The density of GaBP2 (P-4m2) as a function of pressure

For GaBP2 (P-4m2), the pressure is sought at which the density equals 4.101 g/cm³ to within 0.030 g/cm³. The calculations employ SCAN and were run in VASP. Calculations can be carried out only at the following settings: 0, 5, 10, 15 and 20 GPa.

The initial run was made at 0 GPa and produced 3.804 g/cm³. It is established that pressure raises the density. Given that the value so far is too low, the next setting to examine is 5 GPa, and its result is 3.955 g/cm³.

On a straight-line estimate through the last two results, the target lies at about 9.8 GPa. The next run was therefore made at 10 GPa, the nearest possible setting, and gave 4.094 g/cm³. The search is therefore complete, having required three runs in total.